Goal for Al3Ga4InSb8 (R3m): find the pressure at which its volume per atom reaches 29.6 Å³, within 0.1 Å³. We calculate this with PBE+D4 in CP2K 2026.2. The available settings are limited to 0, 1, 2 and 4 GPa, and the answer must be sought among these.

Starting point 0 GPa, result 29.8 Å³.

2 GPa is the next setting to try, since the current value is too high and pressure lowers the volume per atom. It comes out at 28.7 Å³.

0 GPa and 2 GPa enclose the target. Trying 1 GPa, which sits between them, gives 29.2 Å³.

No setting hits the target. 0 GPa and 1 GPa are neighbours and their results bracket 29.6 Å³, yet both miss the tolerance. Best of the two is 0 GPa with 29.8 Å³. Interpolating linearly, the target would be reached at about 0.3 GPa.